# Finding the biaxial strain in the (001) plane at which Ta2O5 (Pmm2) reaches a given minimum direct gap

The task is to determine at which biaxial strain in the (001) plane the minimum direct gap of Ta2O5 (Pmm2) comes to 2.52 eV within 0.02 eV. Each run is a PBEsol calculation in VASP 6.6.1. The setting cannot be varied freely here, because results can be obtained at 0, +1.2, +2.4 and +3.6 % and at no other values.

A first calculation at 0 % yields 2.61 eV. With the first setting taken from one end of the range, the value it gives is too high, and so the search can only continue in one direction. Moving on to +2.4 %, we obtain 2.42 eV.

If the last two results are joined by a straight line, the target falls at about +1.1 %. We calculate at +1.2 %, the available setting nearest to it, and get 2.53 eV. The result is within the tolerance of the target, so we stop here, having made three runs.